**Searching films that contain gallium for a chosen electron affinity**

The goal here is to find, among 13 films that contain gallium, a crystal with an electron affinity of 4.209 eV, within 0.040 eV. Each candidate is calculated separately with PBEsol in SIESTA. The crystal structures were relaxed beforehand with r2SCAN, a different method from the one used for these calculations.

The band gap of each candidate is known from earlier calculations and is listed below.

<table>
<tr><th>candidate</th><th>crystal structure</th><th>film</th><th>band gap (eV)</th></tr>
<tr><td>AlGaInAs3(11-20)</td><td>P3m1</td><td>4.2 Å</td><td>1.82</td></tr>
<tr><td>AlGa2As3(010)</td><td>Cmc2_1</td><td>6.9 Å</td><td>1.40</td></tr>
<tr><td>GaInP2(11-20)</td><td>R3m</td><td>4.0 Å</td><td>1.91</td></tr>
<tr><td>AlGaAsP(010)</td><td>Cm</td><td>17.7 Å</td><td>0.96</td></tr>
<tr><td>AlGa2As2P(010)</td><td>Cm</td><td>4.0 Å</td><td>1.86</td></tr>
<tr><td>Al3GaBiAs3(11-20)</td><td>R3m</td><td>10.3 Å</td><td>0.38</td></tr>
<tr><td>GaInAsN(11-20)</td><td>P3m1</td><td>7.5 Å</td><td>0.63</td></tr>
<tr><td>Ga3AlAs4(11-20)</td><td>P3m1</td><td>4.0 Å</td><td>1.89</td></tr>
<tr><td>Al2Ga3Sb5(100)</td><td>Imm2</td><td>8.7 Å</td><td>0.75</td></tr>
<tr><td>AlGa2N3(100)</td><td>Cmc2_1</td><td>14.2 Å</td><td>2.41</td></tr>
<tr><td>GaIn4As5(11-20)</td><td>R3m</td><td>6.4 Å</td><td>0.50</td></tr>
<tr><td>Ga4BSb2As3(11-20)</td><td>R3m</td><td>8.0 Å</td><td>0.62</td></tr>
<tr><td>AlGaIn4N6(010)</td><td>Cm</td><td>10.2 Å</td><td>0.74</td></tr>
</table>

For films that contain gallium, a larger band gap has mostly gone together with a smaller electron affinity in earlier results, and this helps us decide which candidate to try. The search starts with Ga3AlAs4(11-20), which gives 3.637 eV. Since the result is below the target, we look for a smaller band gap. AlGaIn4N6(010), at 0.74 eV, gives 4.309 eV. The linear estimate from the last two results is a band gap of about 0.91 eV. The closest remaining candidate is AlGaAsP(010), with 0.96 eV, and it yields 4.207 eV. With a result this close to 4.209 eV, this crystal is the answer, found after three runs.